Looking for the biaxial strain in the (0001) plane that gives SiGe4Sn3 (R3) a density of 5.816 g/cm³ (within 0.010 g/cm³). Using GFN1-xTB in tblite. Settings are limited to -1, 0, +1 and +2 %. Other values cannot be run.

Started at +2 %. Result: 5.753 g/cm³.

So far the value is too low. We know that stretching a crystal usually lowers its density. That points to +1 %, which gives 5.818 g/cm³.

The result is within the tolerance. The search is finished after two runs.

For exactly 5.816 g/cm³, interpolation gives about +1.03 %.